At which thickness of a film with (100) faces does the mean nearest-neighbour distance of Ag2HgGeSe4 (I-42m) reach 2.461 Å, within 0.002 Å? Calculations with SevenNet-0 in SevenNet answer this. Values are available at 5.9, 8.8, 11.8 and 14.7 Å. Other settings have no entries.

First run: at 8.8 Å, 2.475 Å. The result is above the target. A second run at 14.7 Å shows the direction. It gives 2.491 Å. Wrong direction. A run at 5.9 Å, on the other side, gives 2.460 Å. The result is within the tolerance, so no further run is needed.